We want the biaxial strain in the (001) plane that brings the strain normal to the plane of Si3GeO8 (Immm) to 1.04 %, give or take 0.10 %. Calculations with rigid-ion Morse, run in LAMMPS 22 Jul 2025, are used to find it. Runs can only be done at -1.5, -0.75, +0.75 and +1.5 %. Nothing in between is available.

We begin at −0.75 %, which gives 0.51 %.

−1.5 % was chosen next because a crystal that is stretched in a plane usually gets thinner across it and the last value was too low. It comes out at 1.03 %.

That is near enough to 1.04 %. Search finished after two runs.